You want to know what share of Bi replaced by Sb brings the lattice parameter c of Bi2Te3 (C2/m) to 10.474 Å, give or take 0.003 Å. I find out with PBE+D3(BJ) in VASP. Keep in mind that the setup allows 0, 25, 50 and 75 % and nothing else.

At 0 %, the first run comes out at 10.542 Å. The first run was made at an extreme of the available settings, and the value obtained was too high. Only the settings on one side therefore remain, and 25 % is taken next. It gives 10.521 Å. Drawing a straight line through the last two results, I expect the target near 81 %. I run the nearest available setting, 75 %, and get 10.474 Å. This lies within the tolerance, so I stop the search.